At which biaxial strain in the (001) plane does the density of MgZnCd2S4 (Pm) reach 4.219 g/cm³, within 0.006 g/cm³? This is determined by calculations with LDA in SIESTA 5.4.2. No settings other than -1.2, 0, +1.2 and +2.4 % were considered in the calculations.

First, a run at 0 % is performed, giving 4.174 g/cm³. The next run used -1.2 %, which gave 4.217 g/cm³. This setting was chosen on the side indicated by physics, since stretching a crystal usually lowers its density and the preceding value was too low. The target 4.219 g/cm³ is thereby reached within the tolerance, and no further runs were made.